The task: find the pressure that gives CaZn2As2 (P-3m1) a c-axis lattice thermal conductivity at 300 K of 5.8 W/(m K), within 0.1 W/(m K). We calculate with PET-OMAD-S+D3(BJ) in UPET. The runs exist for 0, 2, 4 and 6 GPa, and for no other settings.

The first run, at 0 GPa, gives 4.1 W/(m K).

With the first run placed at the extreme end of the range and its result too low, the search could only move in one direction. 4 GPa was therefore tried next, giving 5.4 W/(m K).

A straight line through the last two runs reaches the target at about 5.2 GPa. The nearest available setting is 6 GPa. It gives 5.8 W/(m K).

That is close enough to 5.8 W/(m K), and we stop here after three runs.